This study identifies, by calculation, the biaxial strain in the (001) plane required for the band gap of Cs2AlGaS4 (C2) to equal 3.679 eV within 0.007 eV. All runs use r2SCAN as implemented in GPAW. The search is restricted to the discrete settings -2.4, -1.2, 0, +1.2 and +2.4 %.

At +1.2 %, the first run returns 3.716 eV. This exceeds the target, and a single run does not indicate the direction of change, so a second run is performed at +2.4 %, giving 3.675 eV. The target is reproduced within the tolerance, and the search terminates at this point.